Among 14 crystals that contain zinc, one with a formation energy of -2.532 eV/atom within 0.070 eV/atom is sought. PBEsol calculations in VASP 6.6.1, one candidate at a time. Known mean nearest-neighbour distances of the candidates, taken from earlier calculations, are listed below.

| candidate | structure | mean nearest-neighbour distance (Å) |
|---|---|---|
| Zn3Ru2 | P4_132 | 2.58 |
| Zn2CuAuGe2 | R3m | 2.48 |
| YZn | CsCl type | 3.05 |
| Zn3CdSe2S2 | Cmm2 | 2.39 |
| Zn3AlAs2P | P-6m2 | 2.44 |
| Mg5ZnTeSe3S2 | Pm | 2.48 |
| HfZn3 | Cu3Au type | 2.81 |
| ZnCo2Ni | P4/mmm | 2.45 |
| MgZnGeO3 | P3m1 | 2.00 |
| Ti3Zn2O8 | R-3m | 1.94 |
| MgZn2S3 | C222_1 | 2.34 |
| Mg3ZnSe4 | Pm-3m | 2.70 |
| Mg2Zn3CdO6 | P31m | 1.98 |
| ZnCdSn2Sb4 | I-4 | 2.70 |

Previous results for crystals that contain zinc mostly pair a larger mean nearest-neighbour distance with a higher formation energy, and candidates are chosen accordingly.

First candidate: Zn3AlAs2P, -0.015 eV/atom. Above the target, so a smaller mean nearest-neighbour distance is tried next. Ti3Zn2O8, at 1.94 Å, gives -2.573 eV/atom. Close enough to -2.532 eV/atom, so this is the crystal sought.